# Selecting crystals of space group P3m1 by their maximum zone-centre phonon frequency without LO shift: a worked example

Goal: among 14 crystals of space group P3m1, find one whose maximum zone-centre phonon frequency without LO shift is 339.52 cm⁻¹ within 10.00 cm⁻¹. Method: PBE+D3(BJ) calculations in VASP, one candidate after another. Earlier calculations give the bulk modulus of each candidate, as listed below.

\begin{tabular}{lr}
\hline
candidate & bulk modulus (GPa) \\
\hline
CdSiS3 & 43.1 \\
Bi2Te2ICl & 22.4 \\
Zr2Se3S & 37.7 \\
Ga3InTe2Se2 & 27.7 \\
GaTlSeS & 29.5 \\
As2Te2ICl & 28.7 \\
In2SeS & 28.0 \\
Zr2HfSeS5 & 39.2 \\
Sb2Te2ICl & 24.1 \\
TaWSe3S & 57.1 \\
Ti2Te3Se & 37.5 \\
W2Mo2SeS7 & 63.5 \\
Hf2SeS3 & 39.4 \\
PtSnS4 & 44.0 \\
\hline
\end{tabular}

Among crystals of space group P3m1, a higher bulk modulus mostly goes with a higher maximum zone-centre phonon frequency without LO shift, as earlier results show. We use this to choose among the candidates.

Starting with GaTlSeS, we obtain 284.18 cm⁻¹.

This is too low, so the next candidate should have a higher bulk modulus. We take Ti2Te3Se, whose bulk modulus is 37.5 GPa. It gives 292.50 cm⁻¹.

To raise the result, we choose a higher bulk modulus. The candidate PtSnS4 (44.0 GPa) gives 353.31 cm⁻¹.

Linear estimate: a bulk modulus of about 42.5 GPa. Nearest candidate left: CdSiS3, with 43.1 GPa. Result: 477.62 cm⁻¹.

CdSiS3 gives a result further from the target, although the rule of thumb suggested otherwise. Other factors besides the bulk modulus play a role. The search continues. To lower the result, we choose a lower bulk modulus. The candidate Zr2HfSeS5 (39.2 GPa) gives 342.78 cm⁻¹.

No further crystals need to be checked, because this result is within the tolerance. This crystal is the one that was looked for.